### Screening crystals of space group Cm that contain oxygen by formation energy

The task is to find which of 9 crystals of space group Cm that contain oxygen has a formation energy of −1.38 eV/atom, within 0.04 eV/atom. We calculate the formation energy for one candidate at a time with PBE+D3 in CP2K. The table below lists the mean atomic mass of each candidate, which is already known.

| candidate | mean atomic mass (u) |
|---|---|
| MgZn5O6 | 37.27 |
| Ca4B3SbO10 | 26.36 |
| ZnCdSn2O6 | 51.12 |
| MgZnO2 | 30.42 |
| LuAlGaInO6 | 48.25 |
| LuGa3O6 | 48.01 |
| Zn4B3SbO10 | 31.98 |
| Zn3CdHg2O6 | 67.14 |
| AlGa3O6 | 33.21 |

We can use a trend from earlier results here. For crystals of space group Cm that contain oxygen, those with a higher mean atomic mass mostly also have a higher formation energy. For LuAlGaInO6, the first crystal we try, the result is −2.41 eV/atom. To bring the result up, we choose Zn3CdHg2O6, whose mean atomic mass of 67.14 u is higher. Its result is −0.93 eV/atom. That is too high, so we move to a crystal with a lower mean atomic mass: ZnCdSn2O6, at 51.12 u. It gives −1.37 eV/atom. This is the one we were looking for, found after three runs.